At what biaxial strain in the (0001) plane does the strain normal to the plane of Co3Ni4Cu3 (P3m1) come to −0.66 %, within 0.10 %? To find out, calculations were run with PBEsol in the unnamed plane-wave code. Calculations are available only at the settings -2, -1, +1 and +2 %.

A first calculation at −1 % gives a value of 0.63 %. It is established that a crystal that is stretched in a plane usually gets thinner across it. Since the value so far is too high, the search moved to +2 %, where the calculation gave −1.23 %. A linear estimate from the last two results places the target near +1.1 %. The closest setting that can be used is +1 %, and it yields −0.62 %. The result falls within the tolerance, which ends the search after three runs.